This search goes through 13 films with (100) faces that contain germanium to find a work function of 4.698 eV, within 0.050 eV. We calculate the work function with PBEsol in GPAW 26.7.0 for one crystal at a time.

For each candidate, the mean nearest-neighbour distance is already known from earlier calculations:

<table>
<tr><th>candidate</th><th>crystal structure</th><th>film</th><th>mean nearest-neighbour distance (Å)</th></tr>
<tr><td>NbWSi2Ge2(100)</td><td>C2/m</td><td>12.2 Å</td><td>2.60</td></tr>
<tr><td>SrPtGe3(100)</td><td>I4mm</td><td>4.5 Å</td><td>2.65</td></tr>
<tr><td>SrPd2Ge2(100)</td><td>I4/mmm</td><td>6.6 Å</td><td>2.61</td></tr>
<tr><td>YCo2Ge2(100)</td><td>I4/mmm</td><td>7.8 Å</td><td>2.41</td></tr>
<tr><td>ZrGe(100)</td><td>Pnma</td><td>7.0 Å</td><td>2.64</td></tr>
<tr><td>PtGe(100)</td><td>Pnma</td><td>5.7 Å</td><td>2.47</td></tr>
<tr><td>GeSn(100)</td><td>C2/m</td><td>8.1 Å</td><td>2.66</td></tr>
<tr><td>NiPd2RuGe2(100)</td><td>P4/nmm</td><td>7.3 Å</td><td>2.44</td></tr>
<tr><td>CoPdGe(100)</td><td>P4/nmm</td><td>8.9 Å</td><td>2.39</td></tr>
<tr><td>PtIrSiGe(100)</td><td>Pmn2_1</td><td>10.8 Å</td><td>2.40</td></tr>
<tr><td>SiGe2C(100)</td><td>Pmn2_1</td><td>9.3 Å</td><td>2.04</td></tr>
<tr><td>HfNiGe2(100)</td><td>Pmn2_1</td><td>7.8 Å</td><td>2.47</td></tr>
<tr><td>NiPdGe2(100)</td><td>Pmn2_1</td><td>3.5 Å</td><td>2.44</td></tr>
</table>

Earlier results for films with (100) faces that contain germanium show that those with a larger mean nearest-neighbour distance mostly have a smaller work function, and this guides the choice of the next candidate.

1. Starting with YCo2Ge2(100), we find a work function of 4.318 eV.
2. The result lies below the target. We therefore turn to CoPdGe(100), whose mean nearest-neighbour distance of 2.39 Å is smaller, and obtain 4.723 eV.

With this result, the search has found the crystal it needs.